## Biaxial strain in the (001) plane and the mean nearest-neighbour distance of AlCuO2 (I-42d): locating a target value

The task is to find the biaxial strain in the (001) plane at which AlCuO2 (I-42d) has a mean nearest-neighbour distance of 1.8574 Å. A deviation of 0.0006 Å is allowed. Each run is a calculation with PBEsol, done in VASP 6.6.1. Calculations are available only at 0, +0.8, +1.6 and +2.4 %.

The first run is at 0 %. It gives 1.8526 Å. We have a value that is too low. It is known that stretching a crystal usually moves its atoms apart. This points to +1.6 % as the next setting. That run gives 1.8589 Å.

Between 0 % and +1.6 % the value passes the target. We run at +0.8 % and get 1.8557 Å. The settings +0.8 % and +1.6 % are neighbours. The target 1.8574 Å lies between their results, but neither result is within the tolerance. The closest is +1.6 %, with 1.8589 Å. A straight line between the two results reaches the target at about +1.22 %.